The search looks among 10 crystals of space group R-3m for one with an effective electron mass of 0.385 mₑ, to within 0.010 mₑ. Candidates are calculated one after the other with PBEsol in VASP 6.6.1.

Earlier calculations give the minimum direct gap of each candidate, as listed below.

```
candidate   minimum direct gap (eV)
YSc2InN4                       1.50
K4BeP2                         1.22
MgCdO2                         1.81
Li3AgF4                        2.38
Mg2AlGa3O8                     3.48
AuIrSe2                        1.05
CsLaTe2                        1.93
Ga3InCd2O8                     1.40
K4CdAs2                        0.74
Sc2AlGa2N5                     1.76
```

The choice is guided by a trend seen in earlier results for crystals of space group R-3m: those with a larger minimum direct gap mostly show a larger effective electron mass.

First, K4CdAs2 is calculated. Its effective electron mass is 0.228 mₑ. The value falls short of the target. Next is AuIrSe2, which has a larger minimum direct gap (1.05 eV), and it gives 0.285 mₑ. A linear estimate places the target at a minimum direct gap of about 1.59 eV. The nearest candidate still available is YSc2InN4, with 1.50 eV, and its result is 0.379 mₑ. Since the value is within the tolerance, this crystal is the answer, and no further crystals need to be checked.